### Adjusting the mean nearest-neighbour distance of GeSn3O4 (Cm) by varying the pressure

We wish to determine the pressure that brings the mean nearest-neighbour distance of GeSn3O4 (Cm) to 2.096 Å, to within 0.001 Å. The calculations are made in the unnamed plane-wave code with rVV10. The available settings are limited to 0, 1, 2 and 3 GPa, and the answer must be sought among these.

The first run, at 0 GPa, gives 2.101 Å. Our result is too high, and we use what is known to decide the next step. As pressure usually brings the atoms closer together, the appropriate setting is 2 GPa. With it we obtain 2.096 Å. The result meets the target of 2.096 Å within the tolerance, and no further runs are needed.